# Search for a target electron affinity among films that contain lead

This section searches 10 films that contain lead for an electron affinity of 3.573 eV, with a tolerance of 0.070 eV. The electron affinity of each candidate is computed in turn with SIESTA at the LDA level. Before the calculations, the structures were relaxed using PBEsol.

For each candidate, the band gap is already known from earlier calculations and is shown in the table.

<table>
<tr><th>candidate</th><th>crystal structure</th><th>film</th><th>band gap (eV)</th></tr>
<tr><td>WPbS4(001)</td><td>I4_1/a</td><td>11.6 Å</td><td>0.8</td></tr>
<tr><td>Pb2SeS(110)</td><td>P4/mmm</td><td>9.0 Å</td><td>0.6</td></tr>
<tr><td>Pb5Te2S3(11-20)</td><td>R-3m</td><td>8.6 Å</td><td>1.0</td></tr>
<tr><td>Ba2PbO4(001)</td><td>I4/mmm</td><td>13.3 Å</td><td>1.6</td></tr>
<tr><td>CsPbBr3(010)</td><td>Pnma</td><td>6.8 Å</td><td>3.4</td></tr>
<tr><td>Pb2TeS(11-20)</td><td>R-3m</td><td>8.7 Å</td><td>1.0</td></tr>
<tr><td>HfPbO3(001)</td><td>Pnma</td><td>5.8 Å</td><td>3.5</td></tr>
<tr><td>PbTe(001)</td><td>rock salt</td><td>16.1 Å</td><td>0.8</td></tr>
<tr><td>Pb5SeS4(010)</td><td>Immm</td><td>11.9 Å</td><td>1.1</td></tr>
<tr><td>SnPbSeS(11-20)</td><td>R3m</td><td>4.2 Å</td><td>1.3</td></tr>
</table>

Earlier results for films that contain lead show that those with a larger band gap mostly have a smaller electron affinity. This was used to guide the choice.

1. For the first candidate, WPbS4(001), the result is 5.298 eV.
2. The value is above the target, and CsPbBr3(010), with a larger band gap of 3.4 eV, is tried next. It gives 2.409 eV.
3. Because the result is too low, Ba2PbO4(001) is calculated next, as its band gap of 1.6 eV is smaller. It gives 2.259 eV.
4. For Ba2PbO4(001), the result moved away from the target despite the rule of thumb. This indicates that band gap alone is not decisive. Since the value is too low, the next candidate should have a smaller band gap. Pb5Te2S3(11-20) (1.0 eV) is chosen and gives 3.751 eV.
5. A straight line through the last two results puts the target at a band gap of about 1.1 eV. Of the candidates left, Pb5SeS4(010) comes nearest, with 1.1 eV, and it gives 3.595 eV.

The search ends here, as this crystal fits the target. In total, five runs were made.